Using PBEsol in Quantum ESPRESSO 7.5, we will search for the strain along [1-100] under uniaxial stress at which the Poisson's ratio of LiBC (P6_3/mmc) comes to 0.1596, allowing a deviation of 0.0005. For this question, the allowed settings are -0.5, 0, +0.5 and +1 %. A run at any other setting is not possible.

At 0 %, the first run comes out at 0.1629.

Since the result is too high and a single run cannot show the direction, we try -0.5 % next, which gives 0.1661.

A straight line through the last two runs reaches the target at about +0.52 %. The nearest available setting is +0.5 %, which gives 0.1598.

That is within the tolerance of the target, so the search is finished.